# Finding a crystal with a chosen minimum direct gap among crystals of three elements

The task is to find a crystal among 12 crystals of three elements whose minimum direct gap is 1.338 eV. A deviation of 0.050 eV is allowed. We calculate one candidate after another with rSCAN in VASP. Before these calculations, all structures were relaxed with r2SCAN+D3(BJ).

We already have the mean atomic mass of each candidate. The table shows these values.

\begin{tabular}{lrr}
\hline
candidate & structure & mean atomic mass (u) \\
\hline
Sb4Se3S3 & P2\_1/m & 82.0 \\
W2SeS3 & P2\_1/m & 90.5 \\
HfSeS & P2\_1/m & 96.5 \\
Mg4I5Br3 & Cm & 81.0 \\
WMoSe4 & C2/m & 99.3 \\
MgSn5O6 & Pm & 59.5 \\
Zr2Sn3Se10 & C2/m & 88.6 \\
Bi6Te7Se2 & C2/m & 153.7 \\
WMoSe4 & P-3m1 & 99.3 \\
Hf2SnS6 & C2/m & 74.2 \\
ZnSn5O6 & Pm & 62.9 \\
WTeSe & P-3m1 & 130.1 \\
\hline
\end{tabular}

Earlier results for crystals of three elements show a trend. Those with a higher mean atomic mass mostly have a smaller minimum direct gap. We use this to choose the next candidate.

1. W2SeS3 is calculated first. Its minimum direct gap is 1.603 eV.
2. We are above the target. Next is WMoSe4 (C2/m), with a higher mean atomic mass of 99.3 u. Its result is 1.430 eV.
3. The result is above the target. The next candidate should have a higher mean atomic mass. We take WTeSe, whose mean atomic mass is 130.1 u. It gives 1.369 eV.

This crystal meets the tolerance. The search ends after three runs.